Co3Rh (P-6m2): locating the strain along [0001] under uniaxial stress that yields a chosen volume per atom

Target for this series: a volume per atom of 12.020 Å³ for Co3Rh (P-6m2), within 0.006 Å³, by adjusting the strain along [0001] under uniaxial stress. Calculations are done with CHGNet 0.3.0 in the chgnet package. The accessible settings are limited to -1, -0.5, 0, +0.5 and +1 %, and the answer is therefore confined to these values.

The first run, at -1 %, gave 11.894 Å³. The present result is too low, and because stretching a crystal usually gives it more volume, the appropriate side of the range is clear. The next run, at -0.5 %, returned 11.920 Å³. According to a linear estimate based on the last two runs, the target lies at about +1.42 %. The nearest possible setting is +1 %, and it gave 12.019 Å³. The run at +1 % gives 12.019 Å³, which satisfies the target. This concludes the search, which required three runs.

The runs described above are listed below in the order in which they were carried out.

| strain (%) | volume per atom (Å³) |
|---|---|
| -1 | 11.894 |
| -0.5 | 11.920 |
| 1 | 12.019 |